Searching crystals of space group Imm2 that contain germanium for a target density

The aim was to find, among 10 crystals of space group Imm2 that contain germanium, a crystal with a density of 4.75 g/cm³ within 0.30 g/cm³. Calculations used HSE06 in the unnamed plane-wave code, one candidate after another. The table lists the mean atomic mass of each candidate, which was already known.

| candidate | mean atomic mass (u) |
|---|---|
| W4SiGe7 | 105.99 |
| Cu2GeSe3 | 72.77 |
| W4Si7Ge | 83.72 |
| Ge3Sn2C | 77.89 |
| Ge5Sn | 80.31 |
| Ge5C | 62.53 |
| Zr3Mn3Ir3SiGe2 | 99.04 |
| SiGe5 | 65.21 |
| W4Si3Ge5 | 98.56 |
| SiGe3Sn2 | 80.57 |

For crystals of space group Imm2 that contain germanium, earlier results show that the density is mostly higher where the mean atomic mass is higher. The search made use of this. The first calculation, for Ge5Sn, gives 5.38 g/cm³. To lower the result, we chose Ge3Sn2C, whose mean atomic mass is lower (77.89 u). This gives 5.88 g/cm³. Ge3Sn2C does not follow the rule of thumb, since its result lies further from the target. The mean atomic mass is not the only factor. To lower the result, we chose Cu2GeSe3, whose mean atomic mass is lower (72.77 u). This gives 5.53 g/cm³. The value is too high. The next candidate, SiGe5, has a lower mean atomic mass of 65.21 u and gives 4.83 g/cm³. The result lies within the tolerance. This crystal is the one sought for a target of 4.75 g/cm³, found after four runs.